Finding the right shear modulus among crystals of space group P-4m2 that contain selenium

We want a crystal with a shear modulus of 10.7 GPa, within 0.5 GPa, from a list of 10 crystals of space group P-4m2 that contain selenium. Method: PET-MAD-S 1.6, program: UPET, one candidate per run. Each candidate's formation energy is known from previous calculations and listed below.

| candidate | formation energy (eV/atom) |
|---|---|
| MgCu2Se2 | -0.589 |
| Ba2CdSe2F2 | -2.733 |
| Hg4Te3Se | -0.218 |
| ZnCdSe2 | -0.805 |
| Sr2CdSe2F2 | -2.731 |
| Cd2SeS | -0.791 |
| Cd2TeSe | -0.660 |
| HgCdSe2 | -0.510 |
| Cd4TeSeS2 | -0.727 |
| InCuSe2 | -0.555 |

Among crystals of space group P-4m2 that contain selenium, a higher formation energy mostly goes with a lower shear modulus in earlier results. We use that to guide the choice.

First candidate: Sr2CdSe2F2, with a shear modulus of 28.7 GPa. Since the value exceeds the target, the next candidate is Hg4Te3Se, whose formation energy is higher at -0.218 eV/atom. Its result is 10.9 GPa. So this crystal is the one the search was after. Done after two runs.